# Selecting from crystals that contain oxygen a crystal of given density

To identify, among 11 crystals that contain oxygen, a crystal with a density of 7.508 g/cm³ to within 0.100 g/cm³, SevenNet-0 calculations in SevenNet 0.13.0 are carried out for one candidate after another. For each candidate, the mean atomic mass is available beforehand, as shown below.

| candidate | structure | mean atomic mass (u) |
|---|---|---|
| SrLiLaTi3O9 | P3m1 | 34.74 |
| NdCuO3 | cubic perovskite | 51.16 |
| Zr2HfTiO8 | P-4m2 | 44.73 |
| TaRuO4 | P2_1/c | 57.67 |
| Al3InSn2O8 | Cm | 40.08 |
| MgHfO3 | Cmce | 50.16 |
| La2ScTiO6 | P4/mmm | 46.66 |
| Zr2HfNbO8 | P-4m2 | 48.49 |
| Ca2ZrHfO6 | I4/m | 44.59 |
| TaInSn2O6 | Fm-3m | 62.92 |
| KLaTi2O6 | Pmm2 | 36.97 |

Which candidate to try is decided with reference to crystals that contain oxygen, for which earlier work shows that a higher mean atomic mass is mostly accompanied by a higher density.

Starting with KLaTi2O6, one obtains a density of 4.965 g/cm³. As the result falls short of the target, the next candidate should have a higher mean atomic mass. NdCuO3, with 51.16 u, yields 7.536 g/cm³. The target of 7.508 g/cm³ is matched to within the tolerance, and the search among the crystals stops here.